Of 11 crystals of space group R-3m, which reaches a volume per atom of 35.0 Å³ (tolerance 0.8 Å³)? Each candidate is calculated in turn with PBEsol in VASP. Listed below, the mean atomic mass of every candidate, known beforehand.

| candidate | mean atomic mass (u) |
|---|---|
| ScInCu2O4 | 43.9 |
| Y2Ga5N7 | 44.6 |
| Hg | 200.6 |
| SrPbTe2 | 137.5 |
| SrCdI2F2 | 82.0 |
| AlGaPt | 97.3 |
| Cs2HF | 71.5 |
| CsBiS2 | 101.5 |
| NbWSi2 | 83.2 |
| HfTaNb2N4 | 75.2 |
| Sb4Te2Se | 117.3 |

For crystals of space group R-3m, mean atomic mass and volume per atom have mostly risen together in earlier results: a higher mean atomic mass, a larger volume per atom. Candidates are picked accordingly.

First candidate: NbWSi2, with a volume per atom of 16.0 Å³.

Being below the target, this result points to a crystal with a higher mean atomic mass. SrPbTe2, whose mean atomic mass is 137.5 u, gives 35.1 Å³.

That matches the target within tolerance. The search ends with this crystal.